**Matching a given band gap among crystals that contain gallium**

The aim is to find which of 10 crystals that contain gallium has a band gap of 0.9 eV, within 0.1 eV. The band gap is calculated for one candidate at a time with PBE+D3(BJ) in GPAW. Before these calculations, the structures had been relaxed with PBEsol. The mean atomic mass of each candidate is already known and is listed below.

| candidate | structure | mean atomic mass (u) |
|---|---|---|
| AlGaTlSb3 | Imm2 | 111 |
| LiGa2CuS4 | Ama2 | 42 |
| Al3GaO6 | Pm | 25 |
| Al2GaInSe6 | Pm | 71 |
| AlGa3As3P | Pm | 61 |
| AlGaPN | Pmm2 | 35 |
| AlGa2As2P | C2 | 58 |
| GaInSbP | Pmm2 | 84 |
| GaIn4Sb4P | Imm2 | 105 |
| AlGa2SbAs2 | P3m1 | 73 |

Among crystals that contain gallium, earlier calculations indicate that those with a higher mean atomic mass generally have a smaller band gap, and the selection was made on this basis. The first calculation, for Al3GaO6, yields a band gap of 3.4 eV. To lower the result, a candidate with a higher mean atomic mass is selected: GaIn4Sb4P (105 u), giving 0.0 eV. A linear estimate based on the two most recent results suggests a mean atomic mass near 84 u. Calculated next is GaInSbP, the nearest remaining at 84 u, giving 0.0 eV. To raise the result, a candidate with a lower mean atomic mass is selected: AlGa3As3P (61 u), giving 1.0 eV. As the result lies within the tolerance, the search ended with this crystal.